For Ba2TeO (P3m1), the pressure giving a density of 4.8 g/cm³ within 0.1 g/cm³ is located with PBE calculations in GPAW 26.7.0. Calculations can be carried out only at 0, 1.5, 3 and 4.5 GPa.

At 0 GPa, a value of 4.3 g/cm³ is obtained. It is known that pressure raises the density. With the current value too low, 1.5 GPa was therefore chosen next, and 4.6 g/cm³ was obtained. Linear estimation from the last two runs gives about 2.5 GPa. The run is made at 3 GPa, the closest available, with the result 4.8 g/cm³. This is within the tolerance, and the search ends.